# Which biaxial strain in the (100) plane gives the target density in LaYV2O8 (I-4)

For LaYV2O8 (I-4), the density is to be brought to 5.02 g/cm³ within 0.01 g/cm³ by choosing the biaxial strain in the (100) plane. Runs use r2SCAN in the unnamed code. The available settings are -3, -2, -1 and 0 %, and no others.

The search begins at −1 %, which gives 5.07 g/cm³. 0 % is tried next because the value so far is too high and stretching a crystal usually lowers its density. The result is 5.02 g/cm³. That meets the target of 5.02 g/cm³ within the tolerance, so no further runs are needed.